At which uniaxial strain along x does the volume per atom of Ag (fcc) reach 17.8 Å³, within 0.1 Å³? I answer this with r2SCAN calculations in the unnamed plane-wave code. I can only run the calculations at -1.43, -0.81, 0 and +3.05 %, so the answer must be picked from these settings.

Starting at 0 %, I obtain 17.3 Å³.
The current result is too low. I use the fact that stretching a crystal usually gives it more volume to choose the side, and run +3.05 %. The result is 17.8 Å³.
Close enough: the search finishes here, after two runs in total.